The search ran over 13 crystals that contain nickel, looking for a density of 8.573 g/cm³ within 0.200 g/cm³. Candidates were calculated one after another with r2SCAN in GPAW. This was the mean atomic mass we already knew for each candidate:

| candidate | mean atomic mass (u) |
|---|---|
| AlNi (Cmcm) | 42.84 |
| In3Ni2Pd (Cmmm) | 94.71 |
| Co6NiIr (P-6m2) | 75.56 |
| NiPdSi (half-Heusler) | 64.40 |
| Ni4SiGe (P-6m2) | 55.91 |
| CoNiSi2 (P2_1/m) | 43.45 |
| NiGe (CsCl type) | 65.66 |
| NiRu2 (CdI2 type) | 86.94 |
| NiPtRu2 (Pmmm) | 113.98 |
| HfNiRu2Si4 (Pm) | 68.96 |
| MgNiBi (half-Heusler) | 97.33 |
| MgInNi2 (Heusler) | 64.13 |
| Al2Ni2Cu (P3m1) | 46.98 |

We relied on a trend from earlier results for crystals that contain nickel: a higher mean atomic mass mostly came with a higher density. First up was Co6NiIr. Its density was 11.097 g/cm³. The value was too high. Next came Ni4SiGe, a crystal with a lower mean atomic mass (55.91 u), and it gave 8.358 g/cm³. A straight line through the last two results put the target at a mean atomic mass of about 57.45 u. Of the crystals left, MgInNi2 came nearest, with 64.13 u, and it gave 7.445 g/cm³. MgInNi2 broke the rule of thumb and moved away from the target, so more than mean atomic mass was at play. The search went on. Since the result was below the target, we moved to a higher mean atomic mass and took NiGe (65.66 u), which gave 8.638 g/cm³. We stopped at NiGe, with 8.638 g/cm³, close enough to 8.573 g/cm³ and reached after four runs.